At what thickness of a film with (111) faces does the mean nearest-neighbour distance of Li2Te (antifluorite) reach 2.722 Å, within 0.002 Å? Calculations with PET-MAD-S 1.6+D3(BJ) in UPET answer this. Only 3.7, 7.4, 11.2 and 14.9 Å are open to calculation.

At 14.9 Å, the result is 2.758 Å. The result is too high, and the first run sat at the edge of the range. So only one direction is left. Running 11.2 Å gives 2.751 Å.

The step helped but fell short. Continuing to 7.4 Å gives 2.739 Å. The direction was right, the step too small. Next is 3.7 Å, which gives 2.723 Å. The target is 2.722 Å, and this result lies within the tolerance. We stop here.